# Tuning the volume per atom of MgZnSn2O4 (P4/nmm) by pressure

Goal: find the pressure at which MgZnSn2O4 (P4/nmm) has a volume per atom of 14.3 Å³, within 0.1 Å³. We use PBE+D3(BJ) calculations in the unnamed plane-wave code. The data set covers 0, 1, 2, 3 and 4 GPa and no other settings.

First run: at 2 GPa, 14.0 Å³. Because pressure lowers the volume per atom, a value that is too low calls for a move to 0 GPa. The run with 0 GPa gives 14.7 Å³. A straight line through the last two runs reaches the target at about 1.1 GPa. The nearest available setting is 1 GPa. It gives 14.3 Å³. The target is met within the tolerance. The search ends after three runs.

Each run described above appears in the table below, in order.

| pressure (GPa) | volume per atom (Å³) |
|---|---|
| 2 | 14.0 |
| 0 | 14.7 |
| 1 | 14.3 |